Volume per atom of Ge4Te3Se (C2/m) as a function of pressure

Task: find the pressure that brings the volume per atom of Ge4Te3Se (C2/m) to 25.6 Å³ (tolerance 0.1 Å³). Method: PET-MAD-S 1.6, program: UPET. The set of settings for which results can be obtained is limited to 0, 2, 4 and 8 GPa.

The first run, at 4 GPa, gives 23.9 Å³.

With the value too low, the next setting is chosen on the side indicated by physics: pressure lowers the volume per atom. This gives 2 GPa, with the result 24.7 Å³.

A straight line through the last two runs reaches the target at about -0.3 GPa. The nearest available setting is 0 GPa, which gives 25.6 Å³.

The tolerance is met, so no further run is needed.

The runs described above are listed below in the order in which they were made.

```
pressure (GPa)  volume per atom (Å³)
4                               23.9
2                               24.7
0                               25.6
```